Searching among films with (111) faces for a wanted surface energy

Using PET-OMat-S in UPET 0.3.1, we calculate the surface energy of one candidate at a time, looking among 9 films with (111) faces for one that gives 1.460 J/m² within 0.050 J/m².

Earlier calculations give the mean nearest-neighbour distance for every candidate, as shown in the following table.

```json
[
  {"candidate": "Sn(111)", "crystal structure": "fcc", "film": "11.2 Å", "mean nearest-neighbour distance (Å)": 3.28},
  {"candidate": "NiAg3(111)", "crystal structure": "Cu3Au type", "film": "4.6 Å", "mean nearest-neighbour distance (Å)": 2.66},
  {"candidate": "YPb3(111)", "crystal structure": "Cu3Au type", "film": "17.0 Å", "mean nearest-neighbour distance (Å)": 3.29},
  {"candidate": "Fe3Pt(111)", "crystal structure": "Cu3Au type", "film": "6.5 Å", "mean nearest-neighbour distance (Å)": 2.60},
  {"candidate": "Li2Se(111)", "crystal structure": "antifluorite", "film": "6.9 Å", "mean nearest-neighbour distance (Å)": 2.56},
  {"candidate": "Cu(111)", "crystal structure": "fcc", "film": "10.3 Å", "mean nearest-neighbour distance (Å)": 2.55},
  {"candidate": "AuPd3(111)", "crystal structure": "Cu3Au type", "film": "11.3 Å", "mean nearest-neighbour distance (Å)": 2.82},
  {"candidate": "Be2B(111)", "crystal structure": "antifluorite", "film": "7.9 Å", "mean nearest-neighbour distance (Å)": 1.94},
  {"candidate": "Au(111)", "crystal structure": "bcc", "film": "13.1 Å", "mean nearest-neighbour distance (Å)": 2.78}
]
```

Earlier results tell us something helpful about films with (111) faces: those with a larger mean nearest-neighbour distance mostly have a lower surface energy. We let this guide the search.

Our first calculation is for YPb3(111), with a result of 0.342 J/m².

Since the value falls short, we look for a smaller mean nearest-neighbour distance. Cu(111) has 2.55 Å, and its result is 1.424 J/m².

This lies within the tolerance, so the search ends with this crystal.